Calculations with LDA in VASP search 14 crystals that contain tin for a band gap of 1.76 eV, within 0.10 eV, one candidate at a time. A prior relaxation with PBEsol supplies the crystal structures for these calculations. The table below lists the mean atomic mass of each candidate, which is already known.

\begin{tabular}{lrr}
\hline
candidate & structure & mean atomic mass (u) \\
\hline
HfVSn2S8 & C2/m & 60.3 \\
Ta2Sn2O7 & Fd-3m & 64.7 \\
Ti2GeSnO8 & Immm & 34.6 \\
CrSn2 & P6\_422 & 96.5 \\
Rb2SnCl6 & Fm-3m & 55.8 \\
HfSi2SnO8 & I-4m2 & 40.1 \\
Ni2AgSn & Pmm2 & 86.0 \\
Si4Ge3Sn5 & P3m1 & 77.0 \\
Si2GeSnO8 & Imm2 & 31.3 \\
MgSnO2 & P2\_1/m & 43.8 \\
BaSnO3 & cubic perovskite & 60.8 \\
Ge3Sn & R3m & 84.1 \\
NiAg2Sn & P4/nmm & 98.3 \\
HfSnPb2O6 & P4/m & 80.8 \\
\hline
\end{tabular}

Among crystals that contain tin, a higher mean atomic mass mostly goes with a smaller band gap, as earlier results show. The search uses this to pick candidates. First in line is Ge3Sn, with a calculated band gap of 0.00 eV. Since the value is too low, the search moves to MgSnO2, whose mean atomic mass is lower at 43.8 u. Its result is 1.69 eV. This meets the target of 1.76 eV, so this crystal is the one sought.